Finding the pressure that gives TiCo2Mo2Si3 (Cmcm) a chosen lattice parameter c

The question here is which pressure sets the lattice parameter c of TiCo2Mo2Si3 (Cmcm) to 12.051 Å, within 0.006 Å, and we answer it with PET-MAD-S 1.6 calculations in UPET. Calculations are possible at 0, 2, 4 and 6 GPa and at no intermediate or further settings.

The search begins at 0 GPa, where the result is 12.126 Å. The value so far is too high. Since pressure usually shortens the lattice parameters, the next run moves to 4 GPa, which gives 12.048 Å. This lies within the tolerance of the target, so the search ends. For exactly 12.051 Å, interpolation between the runs suggests about 3.85 GPa.